At which pressure does the lattice parameter c of NaLiNb2O6 (R3) come to 13.8540 Å, within 0.0100 Å? I answered this with calculations using PBE in CP2K. Only 0, 1.5, 3, 4.5 and 6 GPa can be used as settings.

A first run at 0 GPa results in 14.0525 Å. At this point the result was too high. It is known that pressure usually shortens the lattice parameters, so the next run used 3 GPa and gave 13.9181 Å.

A linear estimate from the last two points gives about 4.4 GPa, so I chose the nearest available setting, 4.5 GPa. This yields 13.8587 Å. This is within the tolerance of the target, so I stopped the search here.